Finding a match in minimum direct gap among crystals that contain potassium

Among 12 crystals that contain potassium, I looked for one with a minimum direct gap of 1.8 eV, give or take 0.2 eV. Each candidate was calculated separately with WC in SIESTA.

For each candidate, the mean atomic mass is already available:

<table>
<tr><th>candidate</th><th>mean atomic mass (u)</th></tr>
<tr><td>KYHf2S6 (Amm2)</td><td>67.73</td></tr>
<tr><td>K2BaGeO4 (I-4)</td><td>44.02</td></tr>
<tr><td>K4ZnP2 (C222_1)</td><td>40.53</td></tr>
<tr><td>K4ZnAs2 (C222_1)</td><td>53.09</td></tr>
<tr><td>KNO2 (Cm)</td><td>21.28</td></tr>
<tr><td>KH (rock salt)</td><td>20.05</td></tr>
<tr><td>K4LiF5 (R-3m)</td><td>25.83</td></tr>
<tr><td>Rb2KInF6 (Fm-3m)</td><td>43.88</td></tr>
<tr><td>K2AgP (Cmcm)</td><td>54.26</td></tr>
<tr><td>KLaSn2O6 (P4/mmm)</td><td>51.14</td></tr>
<tr><td>KNbO3 (P4mm)</td><td>36.00</td></tr>
<tr><td>KNaNb2O6 (R3)</td><td>34.39</td></tr>
</table>

Among crystals that contain potassium, the earlier data show mean atomic mass and minimum direct gap mostly moving in opposite directions: a higher mean atomic mass usually means a smaller minimum direct gap. The choice of candidates follows that.

I started with KH, which gives 3.3 eV.

Too high. Moving to a higher mean atomic mass, the next candidate is KNaNb2O6 (34.39 u), which gives 1.9 eV.

This one meets the target of 1.8 eV, so the search ends here after two runs.